Which of 15 crystals of space group Cmme has a Debye temperature of 700.03 K, within 10.00 K? We calculate the Debye temperature for one candidate at a time. Each run uses PET-OMat-S in UPET. For all candidates, the mean atomic mass is known in advance. It is listed below.

| candidate | mean atomic mass (u) |
|---|---|
| Al2CoCu | 44.1 |
| MnFeCo | 56.6 |
| VMoSi4 | 43.2 |
| ScGeBiTe4 | 119.6 |
| WMoSi4 | 65.4 |
| Mg3SbAs | 53.9 |
| ScGeSbS4 | 52.5 |
| HfCoPtSi2 | 97.7 |
| HfCoIrSi2 | 97.2 |
| VMoGe4 | 72.9 |
| HfCoPdSi2 | 80.0 |
| ScGeSbSe4 | 79.3 |
| HfCoNiSi2 | 70.5 |
| HfCoRuSi2 | 78.9 |
| LiSbSe2 | 71.7 |

Earlier data on crystals of space group Cmme help here. In these, the Debye temperature is mostly lower where the mean atomic mass is higher. This tells us which candidate to try.

We begin with ScGeBiTe4, which gives 199.83 K. The result is below the target. The next candidate should have a lower mean atomic mass. We take VMoSi4, whose mean atomic mass is 43.2 u. It gives 705.12 K. The tolerance is met. We have found the crystal we were looking for.